For Sc3In2N5 (I4/mmm), the task is to find the biaxial strain in the (001) plane at which the band gap equals 0.250 eV to within 0.006 eV. The runs below are PBE calculations done in CP2K. Keep in mind that the settings are fixed in advance. Only -3, -2, -1 and 0 % can be used.

The search begins with a run at 0 %, which gives 0.363 eV. The first run used a setting at one end of the range, and its value came out too high. Only settings on one side remain, so the next run uses -1 %. It gives 0.326 eV.

The last two runs define a straight line, which crosses the target at about -3.1 %. At -3 %, the nearest available setting, the result is 0.251 eV. This is within the tolerance, so the search ends after three runs.